For HfSi5SnC5 (P3m1), the question was which pressure would bring the mean nearest-neighbour distance to 1.9575 Å, within 0.0020 Å. Runs with PET-OMat-S in UPET 0.3.1 were made to settle it. Runs could be carried out only at 0, 5, 10 and 15 GPa, so the search was restricted to these settings.

The first run, at 0 GPa, gave 1.9724 Å.

At this stage the value was too high. It is known that pressure usually brings the atoms closer together. The search therefore continued with 5 GPa, and the result was 1.9581 Å. At 5 GPa, the value of 1.9581 Å met the target, and two runs had been needed in all.